Using PBEsol in VASP 6.6.1, I look for the strain along [11-20] under uniaxial stress at which the band gap of GaAs (wurtzite) equals 0.353 eV, within 0.010 eV. I can only run the calculations at 0, +1.2, +2.4 and +3.6 %, so the answer must be picked from these settings.

My first run, at 0 %, gives 0.429 eV.

Too high on the first run, at a setting that cannot be pushed further: so the remaining candidates all lie on one side. The next run uses +1.2 % and gives 0.351 eV. This meets the target of 0.353 eV within the tolerance, and the search stops.